A crystal with a given minimum direct gap among crystals that contain sodium

We look among 11 crystals that contain sodium for a minimum direct gap of 0.769 eV within 0.100 eV, calculating one candidate after another with G0W0@PBE in VASP 6.6.1. Before these calculations, the structures were relaxed using PBE. Each candidate's mean atomic mass is known beforehand and given below.

| candidate | structure | mean atomic mass (u) |
|---|---|---|
| Na2CaOF2 | P4/mmm | 23.3 |
| NaHO | P2_1/m | 13.3 |
| NaCaIn3P4 | P-43m | 59.0 |
| RbNaH2O2 | Pm | 23.7 |
| Na3SI | Pm-3m | 45.6 |
| Na2SrSnO4 | P-6m2 | 39.5 |
| NaLiSe2 | P6_3/mmc | 47.0 |
| Na2TaNbO6 | R3 | 41.6 |
| Na2O | antifluorite | 20.7 |
| NaIO4 | I4_1/a | 35.6 |
| KNaO | half-Heusler | 26.0 |

Guide: for crystals that contain sodium, earlier results show a smaller minimum direct gap mostly where the mean atomic mass is higher.

The first run, for NaHO, gives 5.656 eV. Too high. Next is NaCaIn3P4, whose mean atomic mass is higher (59.0 u). Result: 0.809 eV. The result meets 0.769 eV within the tolerance, and this crystal is the one looked for.